One candidate at a time, the work function is calculated with LDA in SIESTA until one of 12 films that contain silicon gives 4.83 eV within 0.07 eV. Earlier calculations give the following mean nearest-neighbour distance for the candidates.

```
candidate        crystal structure                     film  mean nearest-neighbour distance (Å)
NiSi(110)                    P2_13                    9.5 Å                               2.2807
Zr2NiSi(001)                     –   8 Å, Si at the surface                               2.5167
ZrNiSi2(010)                Pmn2_1                   11.4 Å                               2.4086
Zr9Si4As2(100)                   –  11 Å, As at the surface                               2.6529
Zr9Si4C2(100)                    –   11 Å, C at the surface                               2.3959
Zn3Cu3Si2(100)                   –   7 Å, Zn at the surface                               2.4725
FeCoSi4(110)                     –   8 Å, Co at the surface                               2.2749
CaSiGe(11-20)                  R3m                   11.7 Å                               2.5898
CoNiSi2(010)                Pmn2_1                   10.4 Å                               2.2468
Zn2GaNi4Si(110)                  –   8 Å, Si at the surface                               2.3795
FeSi2(110)                       –   8 Å, Fe at the surface                               2.2982
Zr9Ga2Si4(100)                   –  11 Å, Ga at the surface                               2.6413
```

Guide for the search: in films that contain silicon, earlier results pair a larger mean nearest-neighbour distance mostly with a smaller work function.

First candidate: Zn2GaNi4Si(110), with a work function of 4.75 eV. Since the value is below the target, FeSi2(110) follows, with its smaller mean nearest-neighbour distance of 2.2982 Å. It gives 4.85 eV. This crystal is the one sought. Search complete.